Goal: find the share of As replaced by P that gives TaAs (NiAs type) a lattice parameter a of 3.26 Å, to within 0.01 Å. Each run is a PET-OMAD-S calculation in UPET. The search is limited to 0, 33.3, 50, 83.3 and 100 %. Runs at other settings are not possible.

The first run, at 83.3 %, gives 3.28 Å. The result is above the target. A single run cannot tell the direction, so the next one is at 50 %. It gives 3.32 Å.

The linear estimate is about 100 %. We use 100 %, the nearest setting, and obtain 3.26 Å. That matches 3.26 Å within the tolerance, and the search is done.

All runs described above are listed here in order.

```
share replaced (%)  a (Å)
83.3                 3.28
50                   3.32
100                  3.26
```